Target: a formation energy of −1.9787 eV/atom, within 0.0800 eV/atom. Candidates: 11 crystals of space group R3. I calculate them one by one with PBEsol, in VASP 6.6.1.

Earlier calculations give the mean nearest-neighbour distance of each candidate:

```
candidate	mean nearest-neighbour distance (Å)
SrSiAs	2.6795
LiTa2HO6	1.7966
Li2HfTeO6	1.9541
WSi3Pb3O12	1.7823
Au6AsPS6	2.2718
Sc2AlInS6	2.4519
MnFeBi2O6	2.0225
LaYSc2O6	2.1370
Mg2SiSnO6	1.8783
ScRuBi2O6	2.1016
Ba2SrAl3Si3H3	2.1310
```

Among crystals of space group R3, a larger mean nearest-neighbour distance has mostly gone with a higher formation energy in earlier results. This guides my choice.

I begin with MnFeBi2O6 and get a formation energy of −1.4008 eV/atom.

The result is above the target, so the next pick has a smaller mean nearest-neighbour distance. That is Mg2SiSnO6, with 1.8783 Å, and it gives −2.4648 eV/atom.

A straight line through the last two results puts the target at a mean nearest-neighbour distance of about 1.9442 Å. Of those left, Li2HfTeO6 comes nearest, at 1.9541 Å. It gives −2.2609 eV/atom.

I made three runs in total and found nothing. Judging by those results and the search rule, the wanted mean nearest-neighbour distance lies between 1.9541 Å and 2.0225 Å. I have no untried candidate there. The closest I got was −2.2609 eV/atom, for Li2HfTeO6.